Looking for the right volume per atom among crystals that contain scandium

We are looking for a crystal with a volume per atom of 11.618 Å³, within 0.100 Å³, among 12 crystals that contain scandium. The volume per atom of each candidate is calculated with SevenNet-0+D3(BJ) in SevenNet, one by one. Each candidate's mean atomic mass is known in advance, as the table shows:

```
candidate   structure  mean atomic mass (u)
ScAl2GaN4       P-42m                 28.08
Sc2GaInO6       P-6m2                 37.04
SrLi3ScTe4      P-43m                 73.76
KScTi2O6         Amm2                 27.58
ScPO4        I4_1/amd                 23.32
Sc2SiGeO7        C2/m                 27.51
Sc2AlGaO6          Cm                 28.26
ScTaPb2O6      P4/mmm                 73.63
YScAlN3          I4mm                 33.81
NaScTi2O6       Fm-3m                 25.97
ScNbPb2O6      P4/mmm                 64.83
ScAl5N6          C2/m                 21.99
```

Among crystals that contain scandium, a higher mean atomic mass has mostly gone together with a larger volume per atom in earlier results. That helps decide which candidate to try.

First up is ScNbPb2O6, and its volume per atom is 13.664 Å³.

The value lies above the target. A crystal with a lower mean atomic mass should help, so Sc2GaInO6 (37.04 u) is next, giving 12.175 Å³.

The linear estimate from the last two results is a mean atomic mass of about 26.64 u. That makes NaScTi2O6, with 25.97 u, the nearest remaining match, and it gives 11.122 Å³.

Drawing a straight line through the last two points suggests a mean atomic mass of roughly 31.18 u. The nearest remaining candidate is YScAlN3 (33.81 u), which gives 11.673 Å³.

With this result, the search is over: this is the crystal we wanted, found after four runs.